# Reaching a target density for AlIn2AsP2 (P3m1) by varying the pressure

The aim here is to find the pressure at which AlIn2AsP2 (P3m1) has a density of 4.458 g/cm³, to within 0.007 g/cm³, using GFN1-xTB in tblite 0.8.0. We can run calculations at 0, 0.5, 1 and 2 GPa, and at no other settings.

The first run, at 0 GPa, gives 4.438 g/cm³.

It is well established that pressure raises the density. With the current value too low, the sensible next choice is 0.5 GPa, and it yields 4.472 g/cm³. The search ends without a setting that meets the tolerance. The target of 4.458 g/cm³ lies between the results for 0 GPa and 0.5 GPa, two neighbouring settings, but neither is close enough. The nearer of the two is 0.5 GPa, with 4.472 g/cm³, and a straight line between the two results reaches the target at about 0.29 GPa.